Which of 13 films with (111) faces has a surface energy of 1.94 J/m², within 0.06 J/m²? We answer this by calculating the surface energy with PET-OMat-S in UPET, one candidate after the other. We start from the mean nearest-neighbour distance of the candidates, taken from earlier calculations and collected in the table below.

```
candidate   crystal structure    film  mean nearest-neighbour distance (Å)
MnNi3(111)         Cu3Au type   8.2 Å                                2.487
La3Sn(111)         Cu3Au type   8.7 Å                                3.456
Th3Na(111)         Cu3Au type  14.3 Å                                3.462
CeAl3(111)         Cu3Au type  19.9 Å                                2.990
NiCu2(111)           fluorite   9.5 Å                                2.326
NiAg3(111)         Cu3Au type   9.2 Å                                2.749
CeB6(111)               Pm-3m   4.7 Å                                1.787
Fe3Pt(111)         Cu3Au type   4.3 Å                                2.543
HfRh3(111)         Cu3Au type   9.1 Å                                2.704
ScPd3(111)         Cu3Au type   6.8 Å                                2.784
YB6(111)                Pm-3m   7.1 Å                                1.793
Mg2Sn(111)       antifluorite  11.8 Å                                2.894
FeNi3(111)         Cu3Au type   8.1 Å                                2.455
```

Among films with (111) faces, a larger mean nearest-neighbour distance has mostly gone with a lower surface energy in earlier results, and the search uses this to choose the next candidate.

The first candidate is MnNi3(111), and its surface energy comes out as 2.06 J/m².

The target lies below this result, so the search continues with Fe3Pt(111), which has a larger mean nearest-neighbour distance of 2.543 Å. It yields 1.93 J/m².

This is the crystal the search was looking for.